### Selecting a crystal from crystals of space group Pm-3m by its linear thermal expansion coefficient at 300 K

Among 11 crystals of space group Pm-3m, we seek one whose linear thermal expansion coefficient at 300 K equals 13 ×10⁻⁶/K within 1 ×10⁻⁶/K, evaluating the candidates one after another with PBEsol in VASP.

For each candidate, the shear modulus has already been calculated, and these values are collected in the following table.

```
candidate	shear modulus (GPa)
La4PSe3	41
Sr3BiN	40
Na8Se3S	16
La3YAs4	44
Cs3RbBr4	6
Li8Se3S	28
Sc3InN4	140
La3InN	46
Ti3InC	100
K8Se3S	9
Sc3AlC	88
```

The choice of candidates was guided by earlier results for crystals of space group Pm-3m, in which a higher shear modulus mostly came with a smaller linear thermal expansion coefficient at 300 K.

For the first candidate, Li8Se3S, the calculation gives 23 ×10⁻⁶/K. This is too high, so a crystal with a higher shear modulus comes next: La3InN, whose shear modulus is 46 GPa. It gives 8 ×10⁻⁶/K. The straight line through the last two points reaches the target at a shear modulus near 40 GPa, and Sr3BiN, whose shear modulus of 40 GPa is closest among those left, yields 13 ×10⁻⁶/K. That places it within the tolerance, and the search concludes after three runs.